We look for the pressure that gives YCd3 (Fm-3m) a lattice parameter a of 7.0019 Å, within 0.0060 Å, using r2SCAN+rVV10 calculations in VASP. The settings that can be run are 0, 1, 2, 3 and 4 GPa, and nothing in between.

A first calculation at 2 GPa yields 7.0297 Å. So far the result is too high, and it is known that pressure usually shortens the lattice parameters. The search therefore continues with 4 GPa and obtains 6.9743 Å. Taking a straight line through the last two points, the target falls at about 3.0 GPa. Running at the nearest setting, 3 GPa, gives 7.0012 Å. With this, the result is within the tolerance and we stop after three runs.